Goal: a maximum zone-centre phonon frequency without LO shift of 820.1 cm⁻¹, within 20.0 cm⁻¹, among 15 crystals of space group P-43m. The maximum zone-centre phonon frequency without LO shift comes from PBE calculations in VASP 6.6.1, one candidate at a time. The bulk modulus of each candidate is known from earlier calculations and is listed below.

```
candidate   bulk modulus (GPa)
CaMg7Si4                    51
Na3CuI4                     14
In4AsN3                     92
Na3CuCl4                    22
NaAg3Cl4                    26
Na3LiI4                     12
Ge3C5                      207
AlIn3Bi4                    32
Hf3TiO8                    225
Y2Mg3As4                    48
Zn4TeSe3                    52
Ge5C3                      122
Zr4Co4Sb3P                 141
NbAu3Se4                    31
GaB3P4                     131
```

The choice is guided by earlier results for crystals of space group P-43m. In these, crystals with a higher bulk modulus mostly also have a higher maximum zone-centre phonon frequency without LO shift. Starting with Y2Mg3As4, the maximum zone-centre phonon frequency without LO shift is 302.5 cm⁻¹. The result is below the target. I turn to a crystal with a higher bulk modulus, Ge3C5 (207 GPa), which gives 809.5 cm⁻¹. With this, the crystal that meets the target of 820.1 cm⁻¹ is found, and the search ends.